For Al4Ni2AgRu (R-3m), the biaxial strain in the (0001) plane that gives a mean nearest-neighbour distance of 2.5291 Å, within 0.0010 Å, is sought with PET-OMat-S calculations in UPET. Available settings for runs: 0, +1.2, +2.4 and +3.6 %, and none in between.

The first run, at +1.2 %, gives 2.5184 Å. That is too low, and one run does not show which way to go. A second run at +2.4 % gives 2.5097 Å. A linear estimate from the last two runs puts the target near −0.3 %. The closest setting, 0 %, yields 2.5290 Å. The result lies within tolerance, and the search is complete after three runs.

Run log, in the order the calculations were made:

| strain (%) | mean nearest-neighbour distance (Å) |
|---|---|
| 1.2 | 2.5184 |
| 2.4 | 2.5097 |
| 0 | 2.5290 |